We search 9 crystals that contain tantalum for one with a formation energy of -0.212 eV/atom to within 0.040 eV/atom, computing each candidate in turn with PBE in CP2K.

Previous calculations provide the following values of mean nearest-neighbour distance for the candidates:

| candidate | structure | mean nearest-neighbour distance (Å) |
|---|---|---|
| Lu2TaNbSi4O16 | P-4m2 | 1.726 |
| TaVCN | R3m | 2.110 |
| HfTa2V4N7 | C2/m | 2.048 |
| HfTa2W4N7 | C2/m | 2.142 |
| TaMo3C4 | Pm-3m | 2.202 |
| TaAl10Co | R-3 | 2.692 |
| Ti4TaAl9Mo2 | Pmmm | 2.774 |
| TaWTe8 | P422 | 2.874 |
| K6TaNbSe8 | R3 | 2.778 |

For crystals that contain tantalum, a higher formation energy has mostly been found together with a larger mean nearest-neighbour distance, and the selection relies on this. The first candidate is TaVCN, with a formation energy of -0.861 eV/atom. Since the value lies below the target, we choose TaMo3C4, a crystal with a larger mean nearest-neighbour distance (2.202 Å). It returns -0.098 eV/atom. From a straight line through the latest two points, the target corresponds to a mean nearest-neighbour distance of about 2.188 Å. We calculate HfTa2W4N7 (2.142 Å), the closest match, and obtain -0.639 eV/atom. Outcome of the search: no match. The guiding rule and the data so far call for a mean nearest-neighbour distance between 2.142 Å and 2.202 Å. No untried candidate lies in this window. Across three runs, the closest value, -0.098 eV/atom, was obtained for TaMo3C4.